Which of 11 crystals of space group R3 has a band gap of 3.764 eV, to within 0.100 eV? The band gap is calculated with LDA in CP2K, one candidate at a time.

The formation energy of every candidate is already known from earlier calculations. The values are these.

```
candidate   formation energy (eV/atom)
Si5Ge2PbC4                        0.36
Mg2TiSnO6                        -2.73
Ge7C                              0.38
Al3InO6                          -2.94
AlBi3O6                          -1.64
Si13Ge                            0.00
MgCdGe2O6                        -2.03
Al2GaInS6                        -0.96
ZrSi5Ge2C4                        0.06
Ge7Sn                             0.14
ScAl2GaO6                        -3.18
```

Earlier results suggest a rule for crystals of space group R3. Those with a higher formation energy mostly show a smaller band gap, and the next candidate is picked accordingly. First candidate: Si5Ge2PbC4. It gives 0.273 eV. That is too low, so next comes a crystal with a lower formation energy: Mg2TiSnO6, at -2.73 eV/atom. It gives 3.291 eV. The result falls short. Choosing a lower formation energy leads to ScAl2GaO6 (-3.18 eV/atom), which gives 4.557 eV. On a linear estimate the target needs a formation energy of about -2.90 eV/atom. Among the remaining candidates, Al3InO6 is closest at -2.94 eV/atom. Its result is 3.729 eV. This crystal is the one sought. The search is complete after four runs.